We search for the pressure that brings the Drude plasma energy of Sn (I4_1/amd) to 9.414 eV ± 0.010 eV. All runs use LDA in SIESTA. The choice of setting is limited to 0, 1, 2 and 3 GPa.

The search begins at 0 GPa, which gives 9.242 eV.

The first run was at an end of the available range, and the result came out too low. This leaves settings on one side only. The next choice is 1 GPa, which gives 9.332 eV.

A straight line through the last two runs reaches the target at about 1.9 GPa. The nearest available setting is 2 GPa. It gives 9.415 eV.

This lies within the tolerance. The search stops here, after three runs.